Which of these 8 crystals that contain copper reaches a maximum zone-centre phonon frequency without LO shift of 459.4 cm⁻¹, within 10.0 cm⁻¹? We find out by running WC in SIESTA 5.4.2 on one candidate after another. For reference, these are the volumes per atom of the candidates from earlier calculations.

```
candidate  structure  volume per atom (Å³)
GaCuSe2        I-42d                22.151
Cu2S           Pn-3m                19.575
InCuNF          P3m1                15.251
AlNiCu2        F-43m                11.702
CuBiNF          P3m1                16.988
MgCuS2          C2/m                17.029
Cu2AuAsS4      P-42m                19.648
VCu3Te4        P-43m                24.229
```

Earlier results give a guide for crystals that contain copper: when the volume per atom is larger, the maximum zone-centre phonon frequency without LO shift is mostly lower. Starting with GaCuSe2, we get 244.5 cm⁻¹. The value is too low. Going to a smaller volume per atom, the next candidate is CuBiNF at 16.988 Å³, giving 638.8 cm⁻¹. Drawing a straight line through the two latest results, we expect the target near a volume per atom of 19.337 Å³. We take Cu2S (19.575 Å³) and get 457.6 cm⁻¹. Close enough to 459.4 cm⁻¹. This crystal is the one we were after.